Using PBEsol in VASP, the strain along [0001] under uniaxial stress was adjusted from run to run to bring the density of AlGaO3 (R3c) to 5.23 g/cm³, within 0.01 g/cm³. The available settings are limited to -3, -1.5, 0, +1.5 and +3 %.

Run 1 is at 0 % and gives 5.27 g/cm³. The current value is too high, and stretching a crystal usually lowers its density. The search therefore continued with +1.5 %, which produced 5.23 g/cm³. As this is close enough to the target of 5.23 g/cm³, no further runs were needed.